### Search among films with (100) faces for a given ionisation energy

Goal: find one of 13 films with (100) faces with an ionisation energy of 6.1 eV, within 0.2 eV. Candidates are calculated one by one with LDA in SIESTA. The crystal structures were relaxed with r2SCAN before these calculations.

The following table gives the known band gap of the candidates. All values are from earlier calculations.

| candidate | crystal structure | film | band gap (eV) |
|---|---|---|---|
| SiO2(100) | rutile | 6.3 Å | 4.7 |
| Ga2SeS(100) | Pmn2_1 | 9.3 Å | 1.1 |
| SiC(100) | C2/m | 10.0 Å | 0.8 |
| Sr2Ca2BiSbO(100) | I4mm | 9.5 Å | 0.5 |
| Al2Ga3Sb4As(100) | Imm2 | 8.6 Å | 0.5 |
| Ga3Sb2P(100) | Imm2 | 6.2 Å | 0.2 |
| ZrO2(100) | C2/m | 6.3 Å | 4.2 |
| Ga2O3(100) | C2/m | 11.9 Å | 2.1 |
| CaLi2SiO4(100) | I-42m | 5.0 Å | 3.4 |
| Pb4TeSeS2(100) | C2/m | 21.1 Å | 0.6 |
| ZnSiN2(100) | Pna2_1 | 7.9 Å | 2.2 |
| Ca4Bi2O(100) | I4/mmm | 4.7 Å | 1.1 |
| CsAg3S2(100) | C2/m | 7.3 Å | 0.9 |

Earlier results for films with (100) faces show that those with a larger band gap mostly have a higher ionisation energy. This guides the choice.

Candidate 1 is Ga3Sb2P(100), with a result of 5.0 eV.

This falls short. The next candidate, Ga2SeS(100), has a larger band gap of 1.1 eV. Its result is 5.3 eV.

By a straight line through the last two points, the target lies at a band gap near 3.5 eV. We pick CaLi2SiO4(100), with 3.4 eV. It gives 6.7 eV.

A straight line through the last two results puts the target at a band gap of about 2.4 eV. Among those left, ZnSiN2(100) comes nearest (2.2 eV). It gives 5.7 eV.

After four runs, the search stopped without a hit. The expected range for the band gap is 2.2 eV to 3.4 eV. This follows from the results and the rule used to pick candidates. No untried candidate is inside this range. The best result was 5.7 eV, for ZnSiN2(100).